Here the question is which of 12 crystals that contain phosphorus reaches a minimum direct gap of 1.82 eV, within 0.06 eV. We answer it by calculating one candidate after another with B3PW91 in PySCF. We take the geometries from an earlier relaxation with r2SCAN.

The known mean atomic mass of the candidates is collected in the following table.

| candidate | mean atomic mass (u) |
|---|---|
| B2AsP (P-4m2) | 32 |
| In4As3P (Amm2) | 89 |
| B2PN (P-4m2) | 17 |
| Ga4As3P (Amm2) | 67 |
| AlInSbP (Pmm2) | 74 |
| Ga4SbP3 (Amm2) | 62 |
| B2SbP (P-4m2) | 44 |
| Al4SbP3 (Amm2) | 40 |
| In2AsP (P3m1) | 84 |
| Al3SbAsP (P3m1) | 51 |
| AlGaIn2P4 (P-4m2) | 56 |
| SrPH (R3m) | 40 |

Earlier results indicate that, within crystals that contain phosphorus, the minimum direct gap is mostly smaller where the mean atomic mass is higher. This trend guides the selection.

The first candidate is SrPH, and its minimum direct gap is 3.14 eV.

Too high, so we pick a crystal with a higher mean atomic mass. The choice is In2AsP, at 84 u, which gives 1.00 eV.

The last two results, joined by a straight line, reach the target at a mean atomic mass of about 67 u. Next comes Ga4As3P, the closest left at 67 u, which gives 1.84 eV.

This meets the target of 1.82 eV, so this crystal is the one sought.